Calculations with PBE in VASP 6.6.1 were used to find the pressure that brings the volume per atom of Nb2ZnSe6 (P4_2/mnm) to 23.171 Å³ within 0.100 Å³. Calculations are available only at 0, 2, 4, 6 and 8 GPa.

Starting at 0 GPa, the calculation gives 23.885 Å³. The result is too high. The side of the next step is fixed by the fact that pressure lowers the volume per atom, and the run at 2 GPa gave 23.234 Å³. This value lies within the tolerance of the target, and the search stops here.